### Locating a crystal with a specified shear modulus among crystals of space group P-31m

Among 9 crystals of space group P-31m, a crystal with a shear modulus of 8.59 GPa, within 0.80 GPa, was sought. Candidates were calculated one after another with PBE+D3(BJ) in VASP.

The table below lists the mean nearest-neighbour distance of the candidates, as obtained in earlier calculations.

| candidate | mean nearest-neighbour distance (Å) |
|---|---|
| BiI3 | 3.095 |
| MgCd2Cl6 | 2.549 |
| Mg2CdCl6 | 2.526 |
| ZrHf2Se6 | 2.668 |
| AsI3 | 2.866 |
| Pt2SnS6 | 2.415 |
| Zr2HfSe6 | 2.671 |
| ScI3 | 2.876 |
| SbI3 | 3.032 |

Earlier results for crystals of space group P-31m showed that those with a larger mean nearest-neighbour distance mostly had a lower shear modulus, and this guided the choice of candidates.

The first candidate was Zr2HfSe6, whose shear modulus came out as 27.03 GPa. Since the result was too high, the next candidate was chosen with a larger mean nearest-neighbour distance. This was BiI3 (3.095 Å), which gave 6.08 GPa. From the last two results, a straight line suggested a mean nearest-neighbour distance of about 3.044 Å. Among those left, SbI3 was nearest at 3.032 Å, and its result was 6.43 GPa. This was too low, so a crystal with a smaller mean nearest-neighbour distance was tried next: ScI3, with a mean nearest-neighbour distance of 2.876 Å. It gave 9.04 GPa. This was the crystal that had been sought, and the search ended there.